The aim was to find, among 12 crystals of space group P3m1 that contain sulfur, a crystal whose band gap equals 0.673 eV to within 0.070 eV. Each candidate was calculated in turn using MS2 in GPAW 26.7.0. The crystal structures used in these calculations had previously been relaxed with r2SCAN. The following table gives the known mean atomic mass of each candidate.

\begin{tabular}{lr}
\hline
candidate & mean atomic mass (u) \\
\hline
Cd4Se3S & 90 \\
Mg3TeSeS & 52 \\
Mg5Hg3SeS7 & 64 \\
Zn5Hg3SeS7 & 77 \\
Zn3TeSeS & 72 \\
Hg4Se3S & 134 \\
Zn3Cd3SeS5 & 64 \\
CdZnS2 & 60 \\
Mg4Se3S & 46 \\
Cd3Pb3SeS5 & 100 \\
Cd5Hg3SeS7 & 92 \\
Zn4Se3S & 66 \\
\hline
\end{tabular}

In previous work on crystals of space group P3m1 that contain sulfur, crystals with a higher mean atomic mass were found for the most part to have a smaller band gap. This observation informed the order in which candidates were examined.

Zn4Se3S was calculated first, with a band gap of 1.747 eV. The result lies above the target. The next candidate, Cd4Se3S, has a higher mean atomic mass (90 u) and gave 0.986 eV. Fitting a straight line to the last two results suggests a mean atomic mass of roughly 100 u. Cd3Pb3SeS5, at 100 u, is the closest of the candidates left and gave 0.617 eV. As the value lies within the tolerance, this is the crystal sought, found after three runs.